### Adjustment of strain along [100] under uniaxial stress to reach a set uniaxial stress for CoNi2Cu3Sn2 (Pm)

The aim was to find the strain along [100] under uniaxial stress at which the uniaxial stress of CoNi2Cu3Sn2 (Pm) reached 2.18 GPa, within 0.40 GPa. This was determined by calculations with MACE-MPA-0 in MACE. The available settings were limited to -3, -1.5, +1.5 and +3 %, and no runs were made at other values.

The run at +3 % came first and gave 3.64 GPa.

The result up to this point was too high. Because more stretching needs more tensile stress, the setting was changed to +1.5 %. This gave 1.98 GPa.

With this value inside the tolerance, the search was complete after two runs.